# Target mean nearest-neighbour distance for HfSe2 (CdI2 type): scan of biaxial strain in the (0001) plane

At which biaxial strain in the (0001) plane does the mean nearest-neighbour distance of HfSe2 (CdI2 type) reach 2.657 Å within 0.002 Å? Determined by calculations with MACE-MPA-0+D3(BJ) in MACE 0.3.16. Only the settings -4.5, -3, -1.5 and 0 % are available for runs.

Starting at 0 %, the result is 2.667 Å.

It is known that stretching a crystal usually moves its atoms apart. With the value too high, this favours -3 %, which gives 2.645 Å.

A straight line through the last two results points to about -1.4 %. The nearest setting, -1.5 %, gives 2.656 Å.

That matches 2.657 Å within tolerance, and the search stops here, after three runs.